Finding the wanted band gap among crystals of space group Cm

Using G0W0@r2SCAN in VASP, we calculate the band gap of 13 crystals of space group Cm one at a time until one lies within 0.100 eV of 3.531 eV. All structures had been relaxed beforehand with r2SCAN.

Below, the candidates are listed with their known mean atomic mass.

| candidate | mean atomic mass (u) |
|---|---|
| Zn5Te4Se | 92 |
| LaSc3Bi2O9 | 56 |
| B2SbAs | 55 |
| Cu2HgSiSeS3 | 66 |
| LaYSc3BiO9 | 48 |
| Ga2AsP | 61 |
| Zn2AlAgSe3S | 67 |
| HgCdSe2 | 118 |
| AlIn2AsP2 | 66 |
| Al6Sb3As2P | 59 |
| CaMg3Se4 | 54 |
| K2TaNbO6 | 45 |
| Zn2AlAgSeS3 | 55 |

Earlier results for crystals of space group Cm show that those with a higher mean atomic mass mostly have a smaller band gap. This guides the choice of the next candidate.

For Cu2HgSiSeS3, the first candidate, the calculation gives 0.923 eV. Since the value is below the target, the next choice is K2TaNbO6, whose mean atomic mass is lower at 45 u. The result is 3.569 eV. This crystal is the one that was looked for, and the search ends.